Setting the mean nearest-neighbour distance of ReO3 (ReO3 type) through the strain along [001] under uniaxial stress

To find the strain along [001] under uniaxial stress for which the mean nearest-neighbour distance of ReO3 (ReO3 type) is 1.8858 Å (within 0.0007 Å), I ran a series of PBEsol calculations in VASP. Only -1, 0, +1 and +2 % can be used as settings.

Starting at 0 %, I obtain 1.8838 Å.
I found the value to be too low. As stretching a crystal usually moves its atoms apart, the next setting to try was +2 %, and it gave 1.8910 Å.
Drawing a straight line through the two most recent results puts the target at roughly +0.6 %. The nearest setting I can use is +1 %. It gives 1.8874 Å.
The neighbouring settings 0 % and +1 % give results on either side of the target of 1.8858 Å, and no setting between them is available. Neither result lies within the tolerance. The closest is +1 %, with 1.8874 Å, and a straight line through both results meets the target near +0.6 %.